The task is to find the biaxial strain in its plane at which W2Se3S (single layer) has a band gap of 2.089 eV, to within 0.020 eV. The answer is sought through GFN1-xTB calculations in tblite. The settings open to calculation are restricted to 0, +0.5, +1 and +2 %.

The first calculation, at +2 %, yields 1.777 eV. The search began at the end of the range. That first value was too low. So the remaining settings all lie on one side. Next comes +1 %, which gives 1.923 eV. Drawing a straight line through the two latest results gives roughly -0.14 %. The run is made at 0 %, the nearest available, and returns 2.080 eV. This falls within the tolerance of the target, so the search ends.